Which of 14 crystals that contain boron has an elastic constant C33 of 324.5 GPa, within 10.0 GPa? To answer this, candidates are calculated one after another using PET-OMat-S in UPET. Earlier calculations give the following values of formation energy for the candidates.

```json
[
  {"candidate": "ZrCr3B2", "structure": "P6/mmm", "formation energy (eV/atom)": -0.292},
  {"candidate": "GeB4", "structure": "R-3m", "formation energy (eV/atom)": 0.321},
  {"candidate": "LiPt3B", "structure": "P6/mmm", "formation energy (eV/atom)": -0.498},
  {"candidate": "NbGe2B", "structure": "P3m1", "formation energy (eV/atom)": 0.313},
  {"candidate": "InB6Sb7", "structure": "R3m", "formation energy (eV/atom)": 0.386},
  {"candidate": "Ti4BS2N", "structure": "P-3m1", "formation energy (eV/atom)": -1.345},
  {"candidate": "Li6Si2B", "structure": "P-62m", "formation energy (eV/atom)": 0.044},
  {"candidate": "YAg2B2C", "structure": "I4/mmm", "formation energy (eV/atom)": -0.063},
  {"candidate": "LaGdB8C4", "structure": "I4/mmm", "formation energy (eV/atom)": 0.002},
  {"candidate": "AlBAs2", "structure": "P3m1", "formation energy (eV/atom)": 0.002},
  {"candidate": "InBAsN", "structure": "P3m1", "formation energy (eV/atom)": -0.066},
  {"candidate": "In2BSb2As", "structure": "P3m1", "formation energy (eV/atom)": 0.197},
  {"candidate": "AlBSbAs", "structure": "R3m", "formation energy (eV/atom)": 0.031},
  {"candidate": "Ni5B", "structure": "I4/mmm", "formation energy (eV/atom)": 0.059}
]
```

Earlier results for crystals that contain boron show that those with a higher formation energy mostly have a lower elastic constant C33, and this guides the choice of candidates. First to be calculated is AlBAs2, with an elastic constant C33 of 238.4 GPa. With the value below the target, a candidate with a lower formation energy is needed, and ZrCr3B2 (−0.292 eV/atom) gives 326.1 GPa. This meets the target of 324.5 GPa to within tolerance, and the search among the crystals ends.